### Finding the pressure that gives MgNi3C (Pm-3m) a chosen mean nearest-neighbour distance

We seek the pressure at which MgNi3C (Pm-3m) has a mean nearest-neighbour distance of 2.0399 Å, to within 0.0020 Å, and determine it with PBE calculations in VASP. Only a discrete set of settings can be examined here, namely 0, 3, 6, 9 and 12 GPa.

A first calculation at 0 GPa yields 2.0680 Å. The value so far is too high. Since pressure usually brings the atoms closer together, the next setting lies on the side that corrects this, and it is 3 GPa. It gives 2.0566 Å.

A straight line through the last two runs reaches the target at about 7.4 GPa. The nearest setting available is 6 GPa, which gives 2.0459 Å. A linear estimate from the last two runs places the target near 7.7 GPa. We take the nearest available setting, 9 GPa, and obtain 2.0360 Å. Neither 6 GPa nor 9 GPa gives a result within the tolerance, although the target of 2.0399 Å lies between them and they are neighbours among the available settings. Of the two, 9 GPa is closer, at 2.0360 Å. Drawing a straight line between the two results, one reaches the target at about 7.8 GPa.